## The biaxial strain in the (001) plane at which BiSb3Te4S2 (R3m) reaches a target density

At which biaxial strain in the (001) plane does the density of BiSb3Te4S2 (R3m) come to 6.333 g/cm³, within 0.010 g/cm³? Calculations with PET-OMat-S+D3(BJ), run in UPET 0.3.1, are used to find out. The settings open to calculation are limited to -2.4, -1.2, 0, +1.2 and +2.4 %.

The first run, at 0 %, gives 6.435 g/cm³. At this stage the result is too high. It is known that stretching a crystal usually lowers its density, so the search moved to +2.4 %, which gave 6.327 g/cm³. This lies within the tolerance, so the search ends here.